We searched for the biaxial strain in the (100) plane that brings the volume per atom of CoSO4 (Cmcm) to 11.41 Å³ within 0.04 Å³, using r2SCAN in VASP. No setting other than -2.4, -1.2, 0, +1.2 and +2.4 % can be run.

A first calculation at +1.2 % yields 11.22 Å³.
With the value too low and given that stretching a crystal usually gives it more volume, the search continues at +2.4 %: 11.41 Å³.
That is within tolerance, so no further run is needed. The search took two runs.